For SrLi2SnS4 (I-42m), the pressure is sought at which the lattice parameter c equals 7.8717 Å to within 0.0200 Å. Each run uses PET-OMat-S in UPET. The available settings are limited to 0, 1, 2 and 3 GPa.

At 0 GPa, the first run yields 8.1082 Å. So far the value is too high. The next setting, 1 GPa, is chosen on the side indicated by the fact that pressure usually shortens the lattice parameters, and it gives 7.9796 Å. A straight line through the two latest runs meets the target at roughly 1.8 GPa. The next run is therefore at 2 GPa, the nearest available setting, giving 7.8622 Å. The result lies within the tolerance, so the search stops here.